The goal is a mean nearest-neighbour distance of 2.30 Å, within 0.03 Å, and the candidates are 15 crystals of two elements. Calculations with r2SCAN in VASP 6.6.1 are done for one candidate at a time.

The known mean atomic mass of all candidates is listed below.

| candidate | mean atomic mass (u) |
|---|---|
| AlW7 (Cmmm) | 164.23 |
| Hf3As4 (C2/m) | 119.31 |
| Ge5Sn (I-4m2) | 80.31 |
| Ti5S4 (I4/m) | 40.84 |
| NbW3 (Ama2) | 161.11 |
| InAg (P2/m) | 111.34 |
| Al2O3 (R-3c) | 20.39 |
| Ru2P (antifluorite) | 77.70 |
| Ti2C (Fd-3m) | 35.91 |
| W2Mo (P-3m1) | 154.54 |
| Si3Ge (Fmm2) | 39.22 |
| RhBi2 (P2_1/c) | 173.62 |
| ZnAu (P4/nmm) | 131.18 |
| IrSn2 (fluorite) | 143.21 |
| CuCl (wurtzite) | 49.50 |

In earlier results for crystals of two elements, the mean atomic mass and the mean nearest-neighbour distance mostly rise together, so that a higher mean atomic mass tends to mean a larger mean nearest-neighbour distance. The candidates are picked with this in mind.

We start with Ti2C, which gives 2.11 Å.

That is too low. A candidate with a higher mean atomic mass is needed, so Ru2P (77.70 u) comes next and gives 2.39 Å.

A straight line through the last two results puts the target at a mean atomic mass of about 64.27 u. Of the candidates left, CuCl comes nearest, at 49.50 u, and it gives 2.30 Å.

This crystal meets the requirement, and the search ends here.